Calculations with PET-OMat-S in UPET 0.3.1 are used to answer one question: at which biaxial strain in the (0001) plane does Co3Au3Sn2 (P-6m2) reach a volume per atom of 16.9 Å³, within 0.1 Å³? The choice is restricted. Runs are possible at -1.5, 0, +1.5 and +3 %, and not at values in between.

We start at 0 %. The result is 16.4 Å³.
Here the result is too low. Since stretching a crystal usually gives it more volume, we can tell where to look rather than guess. The next run uses +1.5 %, and it yields 16.6 Å³.
The last two runs define a straight line. It meets the target at about +3.7 %, so we take the nearest setting, +3 %. The result is 16.9 Å³.
This is within the tolerance of the target, so the search ends after three runs.